Using HSE06 in the unnamed plane-wave code, I calculate the substitution energy of 12 selenium-doped crystals one at a time until one gives 8.8 eV within 0.3 eV. The table gives the distance to the site's neighbours of each candidate, taken from earlier calculations.

| candidate | crystal structure | defect | mean distance to neighbours (Å) |
|---|---|---|---|
| SiO2 | P4_12_12 | Se-doped, cell of 24 atoms | 1.809 |
| Zr2S | CdI2 type | Se-doped, cell of 27 atoms | 2.644 |
| AgInTe2 | I-42d | Se-doped, cell of 32 atoms | 2.676 |
| MgTi2O5 | Cmcm | Se-doped, cell of 48 atoms | 2.452 |
| InN | wurtzite | Se-doped, cell of 48 atoms | 2.069 |
| NbTe2 | C2/m | Se-doped, cell of 27 atoms | 2.590 |
| Ba2LaTaO6 | R-3 | Se-doped, cell of 30 atoms | 2.702 |
| Sr3Ti2O7 | I4/mmm | Se-doped, cell of 48 atoms | 2.410 |
| CuCSN | R3m | Se-doped, cell of 32 atoms | 1.815 |
| SbS2 | – | Se-doped, sheet, cell of 30 atoms | 2.539 |
| TiAl2O5 | Cmcm | Se-doped, cell of 48 atoms | 2.353 |
| Sr2TiO4 | I4/mmm | Se-doped, cell of 35 atoms | 2.408 |

My choice was guided by earlier results for selenium-doped crystals. In these, a larger distance to the site's neighbours mostly comes with a lower substitution energy.

My first calculation is for Se-doped CuCSN and gives 0.4 eV.

To bring the value up, I pick Se-doped SiO2, with a smaller distance to the site's neighbours (1.809 Å), and get 8.6 eV.

So this crystal is the one I was looking for, found after two runs.